## The biaxial strain in the (0001) plane required for a chosen band gap in Sc2AlInO6 (R3)

The problem is to find the biaxial strain in the (0001) plane at which the band gap of Sc2AlInO6 (R3) reaches 5.739 eV, within 0.009 eV. Calculations with mBJ in VASP 6.6.1 are used to answer it. Before these calculations, the structures were relaxed with a different method, r2SCAN. Only the settings -2, -1, 0, +1 and +2 % may be used for runs. Intermediate values are not accessible.

We begin at 0 %, which yields 5.700 eV. This is too low. With a single run the direction is not yet known, so a second run is made at -2 %. It gives 5.756 eV. A linear estimate from the last two results places the target near -1.4 %. We therefore run at -1 %, the nearest setting available, and obtain 5.734 eV. The result is within the tolerance, so the target of 5.739 eV is met and no further runs are needed.

The table that follows records each of the preceding runs, listed in the order in which they were carried out.

```
strain (%)  band gap (eV)
0                   5.700
-2                  5.756
-1                  5.734
```